Among 10 crystals that contain phosphorus, one is sought whose volume per atom is 15.589 Å³, within 0.400 Å³. Each candidate is calculated in turn, using PBE in VASP.

The candidates and their known values of mean atomic mass are shown below.

```
candidate           mean atomic mass (u)
Rb2Cd8As3P3 (P2/m)                 86.74
CoNiPCl (P3m1)                     46.01
AlIn2SbP2 (I-4m2)                  73.39
KAg2PS4 (I-42m)                    51.76
Al3GaIn4As2P6 (Pm)                 59.10
GeSb2P2I2 (R3m)                    90.27
In5AsP4 (I-4m2)                    77.29
TaNbP4 (Cm)                        66.29
Al3Sb2P (I4/mmm)                   59.24
Na2AuP (Cmcm)                      68.48
```

For crystals that contain phosphorus, a higher mean atomic mass mostly goes with a larger volume per atom. The search uses this as a guide.

1. First, In5AsP4 is calculated. The result is 27.057 Å³.
2. Since this is too high, CoNiPCl is chosen next. Its mean atomic mass, 46.01 u, is lower. It gives 15.854 Å³.

This crystal is the one sought. The search took two runs.